For Co2W (cubic Laves), the share of Co replaced by Ir is to be found at which the density comes to 18.906 g/cm³ ± 0.300 g/cm³. Each setting is calculated with PBEsol in the unnamed code. Within this protocol, a run can be made at each of 0, 25, 50, 75 and 100 %, and at no setting outside this list.

Run 1 is made at 25 %. It gives 16.234 g/cm³. This is too low. One run does not show which way to move, so a second run is made at 75 %. It gives 19.434 g/cm³.

The target is enclosed by the runs at 25 % and 75 %. A run at 50 %, inside that range, gives 17.935 g/cm³. The search ends without a match. Between 50 % and 75 % there is no further setting, and the target of 18.906 g/cm³ lies between their results. Neither is close enough. The nearer result belongs to 75 %, namely 19.434 g/cm³. Interpolating linearly, the target would be reached at about 66 %.